The task: find which of 12 crystals that contain tantalum reaches a mean nearest-neighbour distance of 1.97 Å, within 0.01 Å, calculating one candidate at a time with SevenNet-l3i5+D3(BJ) in SevenNet.

Each candidate comes with a known mean atomic mass, listed below.

```
candidate               mean atomic mass (u)
TaAlPb2O6 (P4/mmm)                        72
Li4TaNb3O12 (R3)                          34
KLiTa2O6 (R3)                             50
Ba3Sr2Ta2Nb2O15 (P3m1)                    57
TaAlO4 (C2/m)                             45
YTaBr3Cl5 (P1)                            69
LaTaSn2O6 (C2/m)                          65
K3TaO8 (I-42m)                            36
Y6TaNbO14 (C2/m)                          47
YScTa2O8 (P2)                             52
RbTaO3 (P4mm)                             63
Li4Ta3NbO12 (R3)                          43
```

Earlier results for crystals that contain tantalum show that those with a higher mean atomic mass mostly have a larger mean nearest-neighbour distance. This guides the choice. First comes RbTaO3, which gives 2.10 Å. The value is too high, so YScTa2O8 is tried next for its lower mean atomic mass of 52 u. It gives 1.97 Å. The search therefore ends here with the crystal sought.